# Finding the strain along [100] under uniaxial stress that gives BaSrTi2O6 (Pmm2) the wanted minimum direct gap

The task is to find out at which strain along [100] under uniaxial stress the minimum direct gap of BaSrTi2O6 (Pmm2) equals 2.183 eV, within 0.006 eV, using calculations with PBEsol in Quantum ESPRESSO. For this question, the runs are limited to 0, +0.75, +1.5 and +2.25 %. Other settings cannot be computed here.

We start at +1.5 % and get 2.098 eV. We are below the target, and one run is not enough to know the direction. So the next run is at 0 %, and it gives 2.187 eV. That is close enough to the target of 2.183 eV, so the search stops here after two runs.